### Which biaxial strain in the (10-10) plane gives MgCdS2 (P3m1) the wanted mean nearest-neighbour distance

For MgCdS2 (P3m1), we look for the biaxial strain in the (10-10) plane at which the mean nearest-neighbour distance equals 2.4555 Å to within 0.0010 Å. Each run uses LDA in the unnamed code. The available runs cover -1, 0, +1 and +2 % and no other settings.

A first run at +1 % yields 2.4498 Å. The value so far is too low. Since stretching a crystal usually moves its atoms apart, the next run moves to +2 %. It gives 2.4554 Å. That meets the target of 2.4555 Å within the tolerance. The search ends after two runs.